PdSb (NiAs type): the biaxial strain in the (10-10) plane for a given volume per atom

The task is to find the biaxial strain in the (10-10) plane at which PdSb (NiAs type) has a volume per atom of 21.96 Å³, within 0.05 Å³. The calculations use PBE in CP2K 2026.2. Runs are possible only at 0, +1.5, +3 and +4.5 %.

The search starts at 0 %. The result is 21.65 Å³. So far the value is too low. It is known that stretching a crystal usually gives it more volume. This points to +1.5 % as the next setting. The result is 21.87 Å³. That moved toward the target but stopped short. A run further on, at +3 %, gives 22.11 Å³. The settings +1.5 % and +3 % are neighbours. The target 21.96 Å³ lies between their results. Neither result is within the tolerance. The closest is +1.5 %, with 21.87 Å³. A straight line between the two results reaches 21.96 Å³ at about +2.1 %.